The question was which of 10 point defects in crystals that contain boron comes to a maximum gap near the Fermi level of 1.697 eV, within 0.100 eV. I calculated the maximum gap near the Fermi level one candidate at a time with PBEsol in VASP.

The following table gives the distance to the site's neighbours of all the candidates, as found in earlier calculations.

```
candidate  crystal structure                                                            defect  mean distance to neighbours (Å)
KNa2BN2               I4/mmm                                        Zn-doped, cell of 30 atoms                           2.0861
Al3GaB2N6                 Cm                                        Sn-doped, cell of 36 atoms                           2.0963
BPO4                     I-4                                        Si-doped, cell of 30 atoms                           1.6209
CsBC7                   Amm2                                                           3.57% P                           1.7013
GaB4P5                    Cm                                        Zn-doped, cell of 30 atoms                           2.2200
AlBN2                   C222  C-doped, +3% biaxial strain in the (110) plane, cell of 32 atoms                           1.6891
MgTiB2O6                 R-3                                        Sc-doped, cell of 40 atoms                           2.0914
BSb              zinc blende                                        Ga-doped, cell of 54 atoms                           2.4796
Al3BAs4                 Amm2                                        Si-doped, cell of 32 atoms                           2.4825
BaZrB2O6                 R-3                                        Nb-doped, cell of 40 atoms                           2.0321
```

In earlier results for point defects in crystals that contain boron, the ones with a larger distance to the site's neighbours mostly have a smaller maximum gap near the Fermi level, so I picked candidates with that in mind.

For CsBC7 with 3.57% P, the first one I calculated, the result was 0.395 eV. That is too low, so next I took a crystal with a smaller distance to the site's neighbours: Si-doped BPO4, whose distance to the site's neighbours is 1.6209 Å. It gave 6.950 eV. A straight line through the last two results puts the target at a distance to the site's neighbours of about 1.6853 Å. Of the crystals left, C-doped AlBN2 comes nearest, at 1.6891 Å, and it gave 1.719 eV. This is therefore the crystal the search was meant to find, reached after three runs.